Calculations with r2SCAN in GPAW are used to find the strain along [100] under uniaxial stress that brings the volume per atom of AlInP2 (P-4m2) to 22.83 Å³ within 0.02 Å³. Calculations are available only at the following settings: -3.6, -2.4, -1.2 and 0 %.

At -2.4 %, the initial run gives 22.69 Å³. The value so far is too low. Since stretching a crystal usually gives it more volume, the next run uses -1.2 %, which gives 22.83 Å³. This meets the target: at -1.2 %, the value is 22.83 Å³. In total, two runs were required.